At which strain along [001] under uniaxial stress does the uniaxial stress of CaTiO3 (Pnma) reach 1.3 GPa, within 0.3 GPa? Calculations with rigid-ion Morse in LAMMPS 22 Jul 2025 answer this question. At present, runs can be set up at -1, -0.5, +0.5 and +1 % only.

A first run at +1 % results in 2.5 GPa.

Because more stretching needs more tensile stress, a value that is too high calls for a move toward +0.5 %. The run there gives 1.3 GPa.

With 1.3 GPa at +0.5 %, the target of 1.3 GPa is met after two runs.